**Locating a prescribed Debye temperature within a set of crystals of two elements**

The question is which of 10 crystals of two elements has a Debye temperature of 531 K, to within 20 K. Candidates are calculated one after the other with LDA in VASP. Earlier calculations give the mean nearest-neighbour distance of each candidate. The values are listed below.

| candidate | structure | mean nearest-neighbour distance (Å) |
|---|---|---|
| AlP | NiAs type | 2.5027 |
| SrO | NiAs type | 2.5271 |
| HfAl3 | Cu3Au type | 2.8457 |
| ZrN | NiAs type | 2.2657 |
| AlAg | WC type | 2.7377 |
| YAg | CsCl type | 3.0682 |
| HfN | rock salt | 2.2314 |
| MnFe2 | CdI2 type | 2.3964 |
| CsCl | CsCl type | 3.4425 |
| CaPd | CsCl type | 2.9608 |

For crystals of two elements, the Debye temperature has mostly decreased as the mean nearest-neighbour distance increased in earlier results. The choice of the next candidate follows this pattern.

The first candidate is CsCl. Its Debye temperature comes out as 188 K.

Since the result is too low, a candidate with a smaller mean nearest-neighbour distance is chosen. AlAg has a mean nearest-neighbour distance of 2.7377 Å and gives 308 K.

The value falls short of the target, so the search moves to a smaller mean nearest-neighbour distance. The next candidate, ZrN, has 2.2657 Å. It yields 688 K.

Fitting a straight line through the last two results points to a mean nearest-neighbour distance of about 2.4607 Å. AlP is the closest candidate left, at 2.5027 Å, and gives 543 K.

It meets the target of 531 K within the tolerance. The search ends after four runs.